# Search among crystals of three elements for a set band gap

There are 10 crystals of three elements. We need one with a band gap of 4.20 eV within 0.20 eV. Each candidate is run separately with HSE06 in VASP 6.6.1. The input structures had already been relaxed using PBE. Known mean atomic mass for all candidates:

| candidate | structure | mean atomic mass (u) |
|---|---|---|
| Na2ZnO2 | P2_1/c | 28.7 |
| ZrTi3O8 | C2/m | 30.2 |
| YGa2N3 | P3m1 | 45.1 |
| NiHI | P6_3/mmc | 62.2 |
| RbSrCl3 | Cmcm | 55.9 |
| Al3BN4 | P3m1 | 18.5 |
| Pb2SeS | P3m1 | 131.4 |
| Cd2B2O5 | P-1 | 36.3 |
| LuNbO4 | Cmmm | 55.3 |
| Hg2TeS | P3m1 | 140.2 |

Guide for the choice: among crystals of three elements, a higher mean atomic mass has mostly come with a smaller band gap in earlier results.

Start: LuNbO4, with a band gap of 3.67 eV.

The result is below target. We move to a lower mean atomic mass and pick Cd2B2O5 (36.3 u). Result: 4.16 eV.

This is the crystal in question, and the search is done.